Among 12 crystals of space group Cmcm that contain oxygen, we look for one with a density of 5.7 g/cm³ ± 0.2 g/cm³. Candidates are calculated one by one with PBE in VASP.

Known beforehand is the mean atomic mass of every candidate:

```json
[
  {"candidate": "SrBiBrO2", "mean atomic mass (u)": 81.7},
  {"candidate": "MgZr2O5", "mean atomic mass (u)": 35.8},
  {"candidate": "SrBiClO2", "mean atomic mass (u)": 72.8},
  {"candidate": "Lu3TaO7", "mean atomic mass (u)": 74.4},
  {"candidate": "RbKNiO2", "mean atomic mass (u)": 43.1},
  {"candidate": "InCd2O", "mean atomic mass (u)": 88.9},
  {"candidate": "MgHfO3", "mean atomic mass (u)": 50.2},
  {"candidate": "MgTi2O5", "mean atomic mass (u)": 25.0},
  {"candidate": "VInO4", "mean atomic mass (u)": 38.3},
  {"candidate": "MgHf2O5", "mean atomic mass (u)": 57.7},
  {"candidate": "TiVO4", "mean atomic mass (u)": 27.1},
  {"candidate": "CuSeO4", "mean atomic mass (u)": 34.4}
]
```

For crystals of space group Cmcm that contain oxygen, a higher mean atomic mass has mostly gone with a higher density in earlier results, and the choice follows this.

1. For RbKNiO2, the first candidate, the density is 3.2 g/cm³.
2. To raise the result, the next crystal has a higher mean atomic mass: SrBiClO2, 72.8 u, giving 5.8 g/cm³.

That is the crystal we were looking for, found after two runs.